# Selecting among crystals that contain aluminium by effective electron mass

Goal: an effective electron mass of 0.51 mₑ, within 0.09 mₑ, among 11 crystals that contain aluminium. Candidates are run singly with LDA in SIESTA. All structures had been relaxed with PBEsol before these calculations. Earlier calculations provide the following band gaps for the candidates.

| candidate | structure | band gap (eV) |
|---|---|---|
| Sc3AlO6 | R3 | 4.277 |
| YAlN2 | P3m1 | 1.869 |
| Al2SbAs | Ima2 | 0.488 |
| ScAl3O6 | R3 | 5.062 |
| ScAlInN3 | I4mm | 0.738 |
| AlGaInN3 | Cm | 1.507 |
| Al2HgS4 | spinel | 1.546 |
| Al2SiGeO7 | Cm | 3.526 |
| Al2InSb3 | I-4m2 | 0.695 |
| ScAl2N3 | I-4m2 | 2.331 |
| AlB3As4 | P-43m | 0.985 |

For crystals that contain aluminium, earlier results link a larger band gap to a larger effective electron mass in most cases. This trend guides which candidate comes next.

The search starts with Al2InSb3: effective electron mass is 0.05 mₑ.

AlGaInN3 follows, chosen for its larger band gap of 1.507 eV. Result: 0.18 mₑ.

The last two results, joined by a straight line, point to a band gap of about 3.568 eV. Next is Al2SiGeO7 (3.526 eV): 0.45 mₑ.

That meets the target within the tolerance. This crystal is the one sought, and the search ends here.